## Candidate search for a specified change in volume per atom among silver-doped crystals

This search looked for a crystal among 12 silver-doped crystals whose change in volume per atom was 2.382 % to within 0.100 %. Each candidate was calculated separately with PBEsol in VASP. For each candidate, distance to the site's neighbours was available from earlier calculations and is shown here.

```
candidate,crystal structure,defect,mean distance to neighbours (Å)
AuPd,R-3m,"Ag-doped, cell of 32 atoms",2.81
Ti2VPt,Heusler,"Ag-doped, cell of 32 atoms",2.72
LiMg7,P-6m2,"Ag-doped, cell of 24 atoms",3.06
ZnHgTeS,P3m1,"Ag-doped, cell of 32 atoms",2.49
Li2CdAu,Heusler,"Ag-doped, cell of 32 atoms",2.65
PtIrSi2,P2_1/m,"Ag-doped, cell of 32 atoms",2.67
MnO,R-3m,"Ag-doped, −3.6% biaxial strain in the (0001) plane, cell of 28 atoms",2.42
Al4CuPt,P4/mmm,"Ag-doped, cell of 24 atoms",2.62
SiC,P6_3mc,"Ag-doped, cell of 32 atoms",2.13
HfSiO4,Cmmm,"Ag-doped, cell of 24 atoms",2.12
PdPtSi,I-4m2,"Ag-doped, cell of 24 atoms",2.54
LaInAu,P-62m,"Ag-doped, cell of 27 atoms",2.98
```

Among silver-doped crystals, a larger distance to the site's neighbours had mostly gone with a smaller change in volume per atom in earlier results, and the choice was guided by this.

Ag-doped PtIrSi2 was calculated first and gave 0.645 %.

Since the last result fell short of the target, Ag-doped MnO was tried next, as its distance to the site's neighbours of 2.42 Å was smaller. It gave 1.109 %.

Being too low, the value called for a crystal with a smaller distance to the site's neighbours. Ag-doped SiC, at 2.13 Å, was chosen and gave 2.340 %.

This crystal met the tolerance, and the search ended with it. In total, three runs were made.